A volume per atom of 31.03 Å³, within 0.09 Å³, was sought for Sn4PbTe4Se (I4/mmm) by varying the biaxial strain in the (001) plane. All runs were performed with LDA in CP2K. Calculations can be performed only at the following settings: -1, 0, +1 and +2 %.

Initially, a value of 30.39 Å³ was obtained at +1 %.

Because stretching a crystal usually gives it more volume, a value that is too low indicates on which side the next setting should lie. Accordingly, +2 % was tried, with a result of 30.97 Å³.

The target of 31.03 Å³ was thus met within the tolerance, and no further runs were made.